**Biaxial strain in the (001) plane as a handle on the volume per atom of FeN (zinc blende)**

Let's find, for FeN (zinc blende), the biaxial strain in the (001) plane at which the volume per atom is 9.61 Å³, allowing 0.01 Å³ either way. The calculations are done with PBE in GPAW. Before guessing, remember that the setting can only be -2.4, -1.2, 0, +1.2 and +2.4 %, because those are the runs we are able to do.

At +2.4 %, the first calculation comes out at 9.75 Å³. We are too high at this point. The physics helps here: stretching a crystal usually gives it more volume. So we move to 0 %, and that gives 9.61 Å³. Here the result is inside the tolerance, and the search is done after two runs.